We look for a crystal with a maximum zone-centre phonon frequency without LO shift of 1056.29 cm⁻¹, allowing 20.00 cm⁻¹. There are 14 candidates, all crystals of four elements. The calculations use SevenNet-l3i5 in SevenNet 0.13.0, one candidate at a time.

The table below gives the known mean atomic mass of each candidate.

```
candidate           mean atomic mass (u)
Sr2NbPO6 (P4/mmm)                     40
Al3InSb2As2 (Pmm2)                    74
CoNi2IrSi8 (P2/m)                     49
Li2TaNbSe6 (R3)                       76
LaScTa2O8 (P2)                        56
ZrSiGeO6 (P2)                         32
LiAlFe4Se8 (F-43m)                    64
K2Nb2Se3O3 (R3m)                      55
Sc2RuBiO6 (R3)                        50
AlGa4InSb6 (P3m1)                     96
Hf2Sn2Pb3C3 (R3m)                    125
Sr2HfMoN4 (C2/m)                      63
LaLuAl2O6 (I-42m)                     46
Li2NbBiO6 (P4/m)                      41
```

Among crystals of four elements, earlier results link mean atomic mass and maximum zone-centre phonon frequency without LO shift. A higher mean atomic mass mostly means a lower maximum zone-centre phonon frequency without LO shift. We pick candidates on that basis.

First candidate: LaScTa2O8. Result: 780.89 cm⁻¹. The value is too low. A lower mean atomic mass should help, so we try ZrSiGeO6 (32 u). It gives 1054.31 cm⁻¹. So this is the crystal we wanted. It meets 1056.29 cm⁻¹.